Let's search 9 films with (10-10) faces for one whose electron affinity comes to 4.266 eV, within 0.050 eV, calculating one candidate at a time with PBE+D3 in SIESTA. One thing to keep in mind is that the structures were relaxed beforehand with a different method, PBEsol. We can write down the band gap for each candidate, since earlier calculations already give it:

\begin{tabular}{lrrr}
\hline
candidate & crystal structure & film & band gap (eV) \\
\hline
CdTe(10-10) & P3\_121 & 17.0 Å & 0.796 \\
Ga4InN5(10-10) & – & 14 Å, In at the surface & 0.635 \\
AlInO3(10-10) & P6\_3/mmc & 8.5 Å & 1.409 \\
AlGa4N5(10-10) & – & 14 Å, Al at the surface & 1.813 \\
AlN(10-10) & wurtzite & 16.2 Å & 2.861 \\
GaN(10-10) & – & 14 Å, Ga at the surface & 1.758 \\
GaP(10-10) & wurtzite & 10.0 Å & 1.441 \\
Ga4BN5(10-10) & – & 14 Å, B at the surface & 1.972 \\
SiC(10-10) & wurtzite & 13.3 Å, H-capped & 2.621 \\
\hline
\end{tabular}

Here is what guides the choice: among films with (10-10) faces, a larger band gap mostly goes with a smaller electron affinity, going by earlier results.

Our first calculation is for Ga4BN5(10-10), which comes to 3.917 eV.

Below the target. Next is AlInO3(10-10), whose band gap is smaller at 1.409 eV, giving 4.294 eV.

Here we have it: this crystal is the one we wanted.